Target volume per atom of TiAs (rock salt): scan over biaxial strain in the (001) plane

The volume per atom of TiAs (rock salt) was to be brought to 17.11 Å³, within 0.07 Å³, by choice of the biaxial strain in the (001) plane. The runs used PET-OMat-S in UPET. Runs were possible only at the following settings: -4.5, -3, -1.5 and 0 %.

The first run, at -4.5 %, gave 16.20 Å³. The value so far was too low. Since stretching a crystal usually gives it more volume, the next run used -1.5 %, which gave 17.08 Å³. That met the target of 17.11 Å³ within the tolerance, so the search stopped.